Aim: among 13 crystals that contain phosphorus, find one with a density of 5.94 g/cm³, within 0.20 g/cm³. Candidates are calculated one by one with PBE+D3(BJ) in VASP 6.6.1.

The table lists the mean atomic mass of each candidate, which is already known.

\begin{tabular}{lrr}
\hline
candidate & structure & mean atomic mass (u) \\
\hline
InP & rock salt & 72.90 \\
BP & zinc blende & 20.89 \\
PN & P4/mmm & 22.49 \\
ZrP & P6\_3/mmc & 61.10 \\
PF2 & cubic Laves & 22.99 \\
PN & CsCl type & 22.49 \\
PCS4 & F-43m & 28.54 \\
Ca3AsP & Pm-3m & 45.23 \\
TaP & I4\_1md & 105.96 \\
BaMgPF & P4/nmm & 52.90 \\
BiP & P4/nmm & 119.98 \\
AlP & wurtzite & 28.98 \\
Ti2PTe2 & P-3m1 & 76.38 \\
\hline
\end{tabular}

In earlier results for crystals that contain phosphorus, the density was mostly higher where the mean atomic mass was higher. This rule, limited to crystals that contain phosphorus, informs the selection.

The search starts with BaMgPF, whose density comes out at 4.02 g/cm³.

Below the target, so the search moves to a higher mean atomic mass. Ti2PTe2, with 76.38 u, gives 6.06 g/cm³.

This is the crystal that was looked for, so the search ends here.